Using PBEsol in VASP 6.6.1, I look for the pressure at which TaNiSi2 (I4/mmm) reaches a Fermi velocity of 3.078 ×10⁵ m/s, within 0.004 ×10⁵ m/s. Runs are available at 0, 2.5, 5 and 7.5 GPa and at no other settings.

Run one, at 0 GPa: 3.022 ×10⁵ m/s. My first run used the setting at one end of the range, and its result came out too low. That leaves only settings on one side, so I ran 2.5 GPa next, which gives 3.050 ×10⁵ m/s.

A straight line through the last two runs reaches the target at about 5.0 GPa. The nearest available setting is 5 GPa, which gives 3.080 ×10⁵ m/s. It matches the target of 3.078 ×10⁵ m/s within the tolerance. Search complete.

All runs from this brief appear below in the order in which they were made.

| pressure (GPa) | mean Fermi velocity (×10⁵ m/s) |
|---|---|
| 0 | 3.022 |
| 2.5 | 3.050 |
| 5 | 3.080 |